**Effect of biaxial strain in the (0001) plane on the maximum zone-centre phonon frequency without LO shift of ReO3 (P6_322)**

Target: a maximum zone-centre phonon frequency without LO shift of 825.46 cm⁻¹ for ReO3 (P6_322), within 0.80 cm⁻¹. Setting varied: biaxial strain in the (0001) plane. Method: MACE-MPA-0 in MACE. For this question, the choice is limited to -3, -1.5, 0 and +1.5 %, since those are the only settings at which runs are possible.

We start at 0 %. This gives 817.17 cm⁻¹. Too low. One run is not enough to know which way to go, so the next run is at -3 %. It gives 825.98 cm⁻¹. That meets the target within the tolerance, which ends the search after two runs. For reference, interpolating between the runs puts exactly 825.46 cm⁻¹ at about -2.82 %.